We calculate the lattice parameter a of 9 crystals of the CsCl type that contain cobalt one after the other with PBE in VASP, until a value lies within 0.02 Å of 2.85 Å.

The following table gives the known mean atomic mass of every candidate.

\begin{tabular}{lr}
\hline
candidate & mean atomic mass (u) \\
\hline
GaCo & 64.33 \\
AlCo & 42.96 \\
TiCo & 53.40 \\
CoSn & 88.82 \\
CoSi & 43.51 \\
CoBr & 69.42 \\
CoPb & 133.07 \\
CoCl & 47.19 \\
FeCo & 57.39 \\
\hline
\end{tabular}

Earlier results show a trend for crystals of the CsCl type that contain cobalt. Those whose mean atomic mass is higher mostly have a larger lattice parameter a, and this guides the selection.

For CoPb, the first candidate, the lattice parameter a comes out at 3.31 Å. The result exceeds the target. Moving to a lower mean atomic mass, we take GaCo (64.33 u), which gives 2.88 Å. A straight line through the last two results puts the target at a mean atomic mass of about 59.53 u. Of the remaining crystals, FeCo comes nearest (57.39 u) and gives 2.85 Å. With this result the crystal in question is found, after three runs.